Aim of this series: the strain along [1-100] under uniaxial stress giving ScInN2 (R-3m) a band gap of 2.863 eV within 0.010 eV, found from runs with HSE06+D3(BJ) in the unnamed plane-wave code. Structures used here came from an earlier relaxation with PBE. Runs were possible only at 0, +1.5, +3 and +4.5 %.

Run 1 was made at 0 % and gave 3.040 eV. The first run had used a setting at one end of the range, and its result was too high. Only settings on one side were left, so +3 % came next. It gave 2.861 eV. The result lay within the tolerance, so the search stopped there.